The question here is at which pressure the density of WSnO5 (Pm) reaches 7.08 g/cm³, within 0.04 g/cm³. We answer it with PBE calculations in VASP. Only the following settings are available for runs: 0, 4, 8, 12 and 16 GPa.

To begin, we calculate at 0 GPa. The result is 6.45 g/cm³. The current result is too low. It is known that pressure raises the density, so the search continues with 4 GPa. This gives 6.75 g/cm³. Drawing a straight line through the last two points puts the target near 8.4 GPa. We run at 8 GPa, the closest setting we can use, and get 6.99 g/cm³.

The direction is right and the step was too short. Going on to 16 GPa, we get 7.38 g/cm³. We now know the target falls between 8 GPa and 16 GPa. At 12 GPa, between the two, we get 7.19 g/cm³. The closest result is 6.99 g/cm³, from 8 GPa, but it is still outside the tolerance. The target 7.08 g/cm³ lies between the results for the neighbouring settings 8 GPa and 12 GPa, and a linear estimate places it at about 9.8 GPa.

Every run so far appears in the table below, in the order in which it was made.

| pressure (GPa) | density (g/cm³) |
|---|---|
| 0 | 6.45 |
| 4 | 6.75 |
| 8 | 6.99 |
| 16 | 7.38 |
| 12 | 7.19 |